For MgSc (CsCl type), the strain along [110] under uniaxial stress was sought at which the calculated transverse strain equals 0.450 % within 0.060 %. All runs used r2SCAN+rVV10 in the unnamed code. Only the settings -2, -1, +1 and +2 % were accessible in the calculations.

At −2 %, the initial value is 0.587 %.

It is known that a crystal that is stretched in one direction usually shrinks across it. With the current value too high, −1 % is chosen next and yields 0.274 %.

No available setting meets the target. Between the neighbouring settings −2 % and −1 % the results bracket 0.450 %, but both lie outside the tolerance. Linear interpolation gives about −1.6 % for the target, and the closest result is that of −2 %, at 0.587 %.